The goal is a mean nearest-neighbour distance of 2.061 Å, within 0.001 Å, for ZnSnO2 (Pmm2). The setting to adjust is the pressure, and each run uses PBE+D3(BJ) in VASP. You may choose from 0, 2, 4 and 6 GPa, and no other settings are possible.

The search begins at 0 GPa, which gives 2.073 Å. So far the result is too high, and it is known that pressure usually brings the atoms closer together. The search therefore continues with 2 GPa and obtains 2.066 Å. Taking a straight line through the last two points, the target falls at about 3.4 GPa. Running at the nearest setting, 4 GPa, gives 2.061 Å. This result lies within the tolerance, and the search ends here.